At which strain along [0001] under uniaxial stress does Al3SbAs2 (P3m1) reach a band gap of 0.77 eV, within 0.01 eV? Runs with PBE+D3 in PySCF answer this. Before this step, each structure was relaxed with PBEsol. Runs are possible only at -1.5, -0.75, 0, +0.75 and +1.5 %.

First run at 0 % gives 0.73 eV. Below target. One run does not show which way to go, so +1.5 % is tried next: 0.64 eV. A straight line through the last two runs reaches the target near -0.67 %. Nearest available setting -0.75 % gives 0.77 eV. This is within tolerance of the target, so the search ends.

The table below lists every run from this entry in order of execution.

```
strain (%)  band gap (eV)
0                    0.73
1.5                  0.64
-0.75                0.77
```